We want the biaxial strain in the (010) plane at which VWSi2 (Pmm2) has a volume per atom of 14.45 Å³. A deviation of up to 0.02 Å³ is acceptable. The calculations use PBE in GPAW. Runs are possible only at the settings 0, +1.2, +2.4 and +3.6 %.

Step 1: run at 0 %. The value is 14.17 Å³. The value so far is too low. We know that stretching a crystal usually gives it more volume. This tells us which side to search. The next setting is +2.4 %, and it gives 14.45 Å³. This lies within the tolerance, so we are done.